To find a crystal with a minimum direct gap of 4.58 eV within 0.20 eV among 11 crystals of space group R3, candidates are calculated one after another with LDA in VASP 6.6.1. Before these calculations, the geometries were relaxed with PBE. Known values of mean atomic mass for the candidates are as follows.

```
candidate   mean atomic mass (u)
Li2TaNbSe6                 76.16
TaNbAg2O6                  58.56
Li2TaNbS6                  48.01
Al3GaSe6                   62.45
Al3GaO6                    24.67
Zr3Si3N8                   33.57
AlGa5P6                    46.79
LiTa2AgO6                  57.27
Na3TaH6O7                  21.64
AlGa5N6                    38.30
AlGa5As6                   68.76
```

For crystals of space group R3, earlier results link a higher mean atomic mass with a smaller minimum direct gap in most cases, which indicates where to look next. Al3GaSe6 comes first and gives 0.44 eV. The next candidate, Al3GaO6, has a lower mean atomic mass of 24.67 u, chosen because the last result was too low. Its result is 4.58 eV. This is the crystal that matches 4.58 eV, found after two runs.